**Screening crystals of three elements for a specified mean nearest-neighbour distance**

This record addresses the following question: which of 13 crystals of three elements has a mean nearest-neighbour distance of 2.931 Å, within 0.040 Å? The mean nearest-neighbour distance is calculated for one candidate at a time with MACE-MPA-0 in MACE.

The candidates and their known mean atomic mass are as follows.

```
candidate          mean atomic mass (u)
TaNbSe5 (Pmm2)                    95.53
Sn5Se2S3 (R-3m)                   84.77
In5SbP4 (I-4)                     81.98
Si10GeSn (Pm)                     39.35
Ni4SiGe (R-3m)                    55.91
Al2Ni5Pt (R-3m)                   67.81
Zr2Ta5C7 (C2/m)                   83.66
TaNbO5 (P1)                       50.55
NbAg5Sn2 (Pmm2)                  108.71
LiTa2Au (Pmmm)                   141.45
B2SeC (I-42d)                     28.15
Ga7SbAs8 (Pm)                     75.57
EuAl9Co2 (P6/mmm)                 42.72
```

For crystals of three elements, earlier results indicate that mean atomic mass and mean nearest-neighbour distance mostly rise together. Candidates with a higher mean atomic mass are therefore expected to have a larger mean nearest-neighbour distance.

Calculated first, Al2Ni5Pt has a mean nearest-neighbour distance of 2.435 Å.

This result is too low. A crystal with a higher mean atomic mass is therefore next. This is NbAg5Sn2, with a mean atomic mass of 108.71 u. It gives 2.915 Å.

The search therefore ends with this crystal, having required two runs in total.